For SrZn2N2 (P2/m), the strain along [100] under uniaxial stress giving a volume per atom of 15.015 Å³, to within 0.010 Å³, was sought through a series of calculations with rev-vdW-DF2 in CP2K 2026.2. Only the settings -1.6, -0.8, 0, +0.8 and +1.6 % were open to calculation.

Starting at +0.8 %, the calculation returned 15.070 Å³. The value so far was too high. Since stretching a crystal usually gives it more volume, the next run used −0.8 %, which gave 14.973 Å³. The straight line through the two most recent results crossed the target near −0.11 %. At 0 %, the nearest available setting, the result was 15.021 Å³. This was within the tolerance, and the search ended.